Dependence of the volume per atom of Si3Ge3N8 (Pm) on the share of Ge replaced by Zr

The aim is to find the share of Ge replaced by Zr at which the volume per atom of Si3Ge3N8 (Pm) reaches 13.6 Å³, within 0.1 Å³. Calculations with PBE in VASP 6.6.1 are used to answer this. Calculations are available only at the settings 0, 33.3, 66.7 and 100 %.

A first calculation at 33.3 % gives a value of 12.4 Å³.
A second point is needed, as the value is too low but one run cannot show which way to go. At 66.7 %, the result is 13.0 Å³.
The last step went in the right direction but not far enough, so the next run is made further on, at 100 %. It gives 13.6 Å³.
This is close enough to the target of 13.6 Å³, and the search stops.